Which biaxial strain in the (110) plane puts the band gap of SrF2 (fluorite) at 7.03 eV, within 0.01 eV? Calculations with WC in SIESTA settle it. Runs are only available at -0.5, 0, +0.5 and +1 %.

First run at 0 %, result 7.11 eV. That is too high, and one run doesn't tell which way to go, so I tried -0.5 %: 7.13 eV. Wrong way. Going to the other side, +1 % gives 7.03 eV. Close enough to 7.03 eV, so that ends the search after three runs.